To establish the strain along [001] under uniaxial stress that gives YZn (CsCl type) a transverse strain of -1.098 %, within 0.100 %, a series of PBEsol calculations is run in CP2K. Calculations are available only at -3, -1.5, +1.5 and +3 %.

The first run, at -3 %, gives 1.084 %.

The value obtained so far is too high. Since a crystal that is stretched in one direction usually shrinks across it, the next setting is +1.5 %, which gives -0.548 %.

The last two results, joined by a straight line, point to about +3.0 %. The nearest available setting is used, at +3 %, and gives -1.096 %.

The value is thus close enough to the target of -1.098 %, and the search concludes.